Calculations with PBE in GPAW are used to find the biaxial strain in its plane for which Zr2Hf2Se3S5 (single layer) attains a minimum direct gap of 0.97 eV, to within 0.03 eV. The settings considered here are restricted to -1.5, 0, +1.5 and +3 %.

The first run, at 0 %, yields 0.78 eV. As the value lies below the target and one run alone does not indicate the trend, +1.5 % is tried next, giving 0.95 eV. With 0.95 eV at +1.5 %, the target is met within the tolerance.